Which of 12 crystals that contain oxygen has a band gap of 5.884 eV, within 0.200 eV? The band gap is calculated with PBE+D3 in Quantum ESPRESSO, one candidate at a time. The crystal structures had been relaxed beforehand with PBEsol. The mean atomic mass, already known, is listed for each candidate:

| candidate | structure | mean atomic mass (u) |
|---|---|---|
| SrCa3O4 | Pm-3m | 33.98 |
| Li5SbO5 | C2/m | 21.50 |
| SiGeO4 | C2 | 27.45 |
| InGaZnO4 | R3m | 44.85 |
| In2O3 | C2/m | 55.53 |
| SiO2 | P6_222 | 20.03 |
| ZnSnO3 | C2/m | 46.42 |
| La2GaInO6 | R-3 | 55.84 |
| BaSeO3 | P2_1/m | 52.86 |
| BaTeO3 | P2_1/m | 62.59 |
| Zn3P2O8 | P2_1/c | 29.70 |
| Al2O3 | R-3 | 20.39 |

For crystals that contain oxygen, a higher mean atomic mass has mostly been found together with a smaller band gap in earlier results. The next candidate was selected on this basis.

First run, Li5SbO5: band gap 3.181 eV.

To raise the value, SiO2 is calculated (mean atomic mass 20.03 u, lower): 5.686 eV.

This crystal is the one sought, and the search ends here.